This section follows a search through 9 crystals of four elements for a bulk modulus of 41 GPa, with a tolerance of 1 GPa, where each candidate was calculated in turn with PET-OMat-S+D3(BJ) in UPET. Earlier calculations give the mean nearest-neighbour distance of every candidate, and these values are collected in the following table.

| candidate | structure | mean nearest-neighbour distance (Å) |
|---|---|---|
| AlB5As3N3 | C2 | 1.637 |
| In4SbAs2P | Aem2 | 2.633 |
| Cd4TeSeS2 | I-42m | 2.604 |
| ZnCu2GeSe4 | I-4 | 2.397 |
| Zr3HfSe7S | P3m1 | 2.660 |
| Sc4CdAs4S | R3m | 2.571 |
| RbKIBr | P4/mmm | 3.469 |
| ZnCd3Se3S | Amm2 | 2.525 |
| In7Sb3As3P | P1 | 2.659 |

The choice of candidates was guided by a trend seen earlier for crystals of four elements: where the mean nearest-neighbour distance is larger, the bulk modulus is mostly lower.

The first candidate is Cd4TeSeS2, whose bulk modulus comes out as 51 GPa. Being too high, the result leads to In7Sb3As3P, a candidate with a larger mean nearest-neighbour distance of 2.659 Å. Its calculation gives 49 GPa. Since the result lies above the target, the next candidate has a larger mean nearest-neighbour distance. It is Zr3HfSe7S, at 2.660 Å, and it gives 41 GPa. This is the crystal that was sought, and the search ends here.